We sought, among 16 crystals that contain silicon, one with a maximum zone-centre phonon frequency without LO shift of 328.0 cm⁻¹, within 30.0 cm⁻¹. The maximum zone-centre phonon frequency without LO shift was calculated for one candidate at a time, using PBEsol in VASP. Values of the mean nearest-neighbour distance from earlier calculations are available for all candidates and are collected in the table below.

| candidate | mean nearest-neighbour distance (Å) |
|---|---|
| Ru3Si2 (P-3m1) | 2.42 |
| WSi2 (P4/mmm) | 2.42 |
| TiSi3O8 (Pmmm) | 1.79 |
| TiMoSi (P3m1) | 2.54 |
| LaNbSi2O8 (I-4m2) | 1.74 |
| ZrSiTe (P4/nmm) | 2.77 |
| Fe2ReSi (Heusler) | 2.47 |
| NiPdSi2 (Pmm2) | 2.34 |
| KAlSiO4 (P6_3) | 1.83 |
| MgSiS3 (R-3) | 2.34 |
| BaSi2 (P-3m1) | 2.70 |
| CaLi4MgSi2 (R3m) | 2.66 |
| Si9C (Imm2) | 2.17 |
| Nb2SiS (P6_3/mmc) | 2.52 |
| SrAlSiH (P3m1) | 2.12 |
| Si3Sn (Fmm2) | 2.41 |

Earlier results for crystals that contain silicon show that those with a larger mean nearest-neighbour distance mostly have a lower maximum zone-centre phonon frequency without LO shift, and this trend guided the choice of candidates.

1. With Si3Sn as the first candidate, the maximum zone-centre phonon frequency without LO shift is 476.3 cm⁻¹.
2. With the value above the target, we turned to TiMoSi, whose mean nearest-neighbour distance is larger at 2.54 Å, giving 420.8 cm⁻¹.
3. From the last two results, a straight line meets the target at a mean nearest-neighbour distance of roughly 2.76 Å. Among those left, ZrSiTe is nearest with 2.77 Å, and its result is 329.9 cm⁻¹.

No other candidates were needed, because this crystal meets the target of 328.0 cm⁻¹ within the tolerance.